### How the biaxial strain in the (0001) plane controls the in-plane stress of Al3P2N (P3m1)

For Al3P2N (P3m1), where does the in-plane stress hit 3.16 GPa, to within 0.60 GPa, as we vary the biaxial strain in the (0001) plane? We find out with PBE in VASP. We're limited here, because the only settings available for a run are -3, -1.5, +1.5 and +3 %.

The first run is at -3 %, and it comes out at -6.44 GPa.
The value so far is too low, and since more stretching needs more tensile stress, the next setting to try is +1.5 %, which gives 2.81 GPa.
So we have hit the target of 3.16 GPa within the tolerance, and it took two runs in total.